# Candidate search by elastic constant C13 across crystals of four elements

Question: which of 16 crystals of four elements has an elastic constant C13 of 162 GPa, within 5 GPa? The elastic constant C13 is calculated for one candidate at a time with PET-OMat-S in UPET.

From earlier calculations, the volume per atom of each candidate is:

| candidate | structure | volume per atom (Å³) |
|---|---|---|
| NbMoSiC | P3m1 | 13.267 |
| Al4CoNiRu2 | R-3m | 12.685 |
| AlFeAu2O4 | R-3m | 11.657 |
| Mn4CoNi2Pt | P4mm | 12.864 |
| YFeBi2O6 | R3 | 14.478 |
| NbW2C2N | P3m1 | 10.798 |
| YNbSN2 | P-6m2 | 15.154 |
| CoNiPd2Ge2 | P-6m2 | 13.463 |
| HfAl2W3C2 | P3m1 | 14.141 |
| CdNi2Au2Ge | P-6m2 | 15.513 |
| HfTiCoSi2 | I-4m2 | 15.094 |
| CoNiCuMo | I-4m2 | 12.031 |
| MgCd2HgS4 | I-42m | 25.527 |
| TiCoNiSi6 | I4mm | 14.247 |
| KSnAsCl2 | P-6m2 | 33.652 |
| LiLu2ZnIn2 | P-6m2 | 22.144 |

Among crystals of four elements, a larger volume per atom has mostly gone with a lower elastic constant C13 in earlier results, and the search uses this as a guide.

Starting with CdNi2Au2Ge gives an elastic constant C13 of 99 GPa. Since the result falls short, NbW2C2N is chosen for its smaller volume per atom of 10.798 Å³. Result: 161 GPa. Since this crystal fits, the search stops after two runs.